**Finding the shear strain between [001] and [100] that gives NiRu (P4/mmm) a set mean nearest-neighbour distance**

The shear strain between [001] and [100] is sought at which the mean nearest-neighbour distance of NiRu (P4/mmm) comes to 2.5329 Å (tolerance 0.0030 Å). Method: PET-OMAD-S in UPET 0.3.1. The search is restricted to the settings 0, +1.5, +3 and +4.5 %.

Start at 0 %, which gives 2.5631 Å. Since the first run, at an end setting, already gave a value that is too high, only one side is left. Next: +1.5 %, giving 2.5520 Å. The last two runs, joined by a straight line, point to about +4.1 %. At +4.5 %, the closest available, the result is 2.5250 Å. A linear estimate puts the target at about +3.6 %, so +3 % is next and gives 2.5385 Å. The search ends without a match. The results for +3 % and +4.5 % enclose 2.5329 Å, yet both miss the tolerance, +3 % being closer with 2.5385 Å. A straight line gives about +3.6 %.

In order, the runs were as follows.

```
strain (%)	mean nearest-neighbour distance (Å)
0	2.5631
1.5	2.5520
4.5	2.5250
3	2.5385
```